### A worked search: matching a target electron affinity among films with (110) faces

The task is to pick, from 14 films with (110) faces, the one whose electron affinity is 4.807 eV within 0.200 eV. We work through the candidates one by one, using PBE+D3(BJ) in CP2K. The geometry of each crystal comes from an earlier relaxation with PBEsol, a separate method.

Earlier calculations give the band gap for every candidate, as shown in the following table.

```
candidate      crystal structure    film  band gap (eV)
AlCuSe2(110)               I-42d   7.9 Å            1.3
Rb4HCl3(110)              P4/mmm  12.9 Å            3.1
MgO(110)               rock salt   4.5 Å            1.2
In2Si2O7(110)               C2/m  15.6 Å            2.3
MgSiN2(110)                I-42d   9.8 Å            2.6
Ca2ZnN2(110)              I4/mmm  10.0 Å            1.0
InN(110)             zinc blende   8.8 Å            0.5
LiZnN(110)          half-Heusler   8.6 Å            0.7
GaCuSe2(110)               I-42d   4.0 Å            2.0
NaF(110)               rock salt  16.4 Å            5.0
LiAgTe(110)         half-Heusler   6.9 Å            0.8
Mg3ZnO4(110)              P4/mmm   8.5 Å            2.4
Ga2InAs3(110)             Cmc2_1   8.0 Å            1.3
BP(110)              zinc blende  11.2 Å            0.3
```

Earlier results for films with (110) faces show that those with a larger band gap mostly have a smaller electron affinity. We can use this to guide our choice.

To begin, we take GaCuSe2(110), which gives 3.523 eV. To bring the value up toward the target, we try LiZnN(110), with a smaller band gap of 0.7 eV. The result is 3.185 eV. With LiZnN(110), the search moved away from the target despite the rule of thumb. The band gap does not decide everything, and we continue. We are below the target, so we go to BP(110), whose band gap of 0.3 eV is smaller. This gives 5.333 eV. A linear estimate from the last two results suggests a band gap of about 0.4 eV. Among the crystals still left, InN(110) is nearest, at 0.5 eV. Its result is 4.708 eV. This is within the tolerance of the target, so this crystal is the one we were looking for.